Tuning the volume per atom of MgZnGe2O6 (R3) by strain along [11-20] under uniaxial stress

At which strain along [11-20] under uniaxial stress does the volume per atom of MgZnGe2O6 (R3) come to 10.158 Å³? The tolerance is 0.005 Å³. Runs are done with SevenNet-l3i5 in SevenNet. Calculations can be done for -2.4, -1.6, -0.8 and 0 % and for no other settings.

At 0 %, the first calculation gives 10.223 Å³.

The value so far is too high. It is known that stretching a crystal usually gives it more volume. So the next setting is -1.6 %. It gives 10.159 Å³.

The target was 10.158 Å³. This result is within the tolerance. No further runs are needed.